We run GPAW with local orbitals with PBE on Sn5SeS9 (single layer) and change the biaxial strain in its plane until the band gap lands on 1.319 eV, within 0.006 eV. The geometry comes from another method: we relax each crystal structure with PBEsol before computing anything else. The runs are limited to 0, +1, +2 and +3 %, and nothing in between.

At 0 %, our first calculation gives 1.236 eV. Starting at an end of the range, we get a value that is too low. That leaves one direction to search in. +2 % comes next and gives 1.317 eV. That is within the tolerance, so we stop here after two runs.